Among 9 iron-doped crystals, one with a maximum gap near the Fermi level of 0.650 eV ± 0.040 eV is to be found. PBEsol calculations in GPAW 26.7.0 are made for one candidate at a time. From earlier calculations, the following values of distance to the site's neighbours are available for the candidates:

<table>
<tr><th>candidate</th><th>crystal structure</th><th>defect</th><th>mean distance to neighbours (Å)</th></tr>
<tr><td>MoS2</td><td>–</td><td>Fe-doped, sheet, cell of 36 atoms</td><td>2.2735</td></tr>
<tr><td>Cs2PtH6</td><td>Fm-3m</td><td>Fe-doped, cell of 36 atoms</td><td>1.5983</td></tr>
<tr><td>GaSe</td><td>–</td><td>Fe-doped, sheet, cell of 36 atoms</td><td>2.3489</td></tr>
<tr><td>AlN</td><td>zinc blende</td><td>Fe-doped, cell of 54 atoms</td><td>1.9534</td></tr>
<tr><td>Cd4SeS3</td><td>P-43m</td><td>Fe-doped, cell of 32 atoms</td><td>2.3408</td></tr>
<tr><td>GeO2</td><td>P4_2/mnm</td><td>Fe-doped, cell of 24 atoms</td><td>1.8805</td></tr>
<tr><td>MnF2</td><td>P4_2/mnm</td><td>Fe-doped, cell of 24 atoms</td><td>2.0838</td></tr>
<tr><td>CdTe</td><td>zinc blende</td><td>Fe-doped, cell of 32 atoms</td><td>2.5958</td></tr>
<tr><td>KMnF3</td><td>cubic perovskite</td><td>Fe-doped, cell of 40 atoms</td><td>2.0646</td></tr>
</table>

Among iron-doped crystals, a larger distance to the site's neighbours has mostly been found together with a smaller maximum gap near the Fermi level in earlier results. The choice of the next candidate was guided by this.

For Fe-doped CdTe, the first candidate, a maximum gap near the Fermi level of 0.379 eV is calculated.

Too low a value is found, so the search moves to a smaller distance to the site's neighbours. For Fe-doped GaSe, with 2.3489 Å, 0.604 eV is obtained.

Fitting a straight line to the last two results gives a distance to the site's neighbours of about 2.2984 Å. So Fe-doped MoS2 is next, at 2.2735 Å. Its result is 0.682 eV.

This crystal matches the target of 0.650 eV within the tolerance and is taken as the result of the search.